The maximum zone-centre phonon frequency without LO shift of crystals of two elements: locating a target value

Calculations with PET-OMAD-S in UPET 0.3.1 are used to search 12 crystals of two elements for one with a maximum zone-centre phonon frequency without LO shift of 176.21 cm⁻¹, within 10.00 cm⁻¹. Only one candidate is calculated at a time. Earlier calculations give the mean nearest-neighbour distance of the candidates, which is tabulated below.

| candidate | mean nearest-neighbour distance (Å) |
|---|---|
| ZnSe (P6_222) | 2.4759 |
| LiPt (WC type) | 2.6224 |
| HfTe2 (Fd-3m) | 2.8687 |
| AlAg (P2_13) | 2.6409 |
| NbMo3 (P2/m) | 2.7271 |
| RbO (Immm) | 2.1456 |
| TiRe (CsCl type) | 2.6701 |
| WMo (P4/nmm) | 2.7187 |
| Hg2Pd (P4/mmm) | 2.7682 |
| Cr3Sn (Pm-3n) | 2.4345 |
| OsTe2 (Pa-3) | 2.6538 |
| HfAl (Cmcm) | 2.7320 |

Among crystals of two elements, a larger mean nearest-neighbour distance has mostly been found to go with a lower maximum zone-centre phonon frequency without LO shift. The choice of candidates is guided accordingly.

For WMo, taken first, the maximum zone-centre phonon frequency without LO shift comes out as 232.63 cm⁻¹. A value above the target calls for a crystal with a larger mean nearest-neighbour distance. The choice falls on Hg2Pd (2.7682 Å), which yields 176.61 cm⁻¹. The crystal sought has thus been found, after two runs.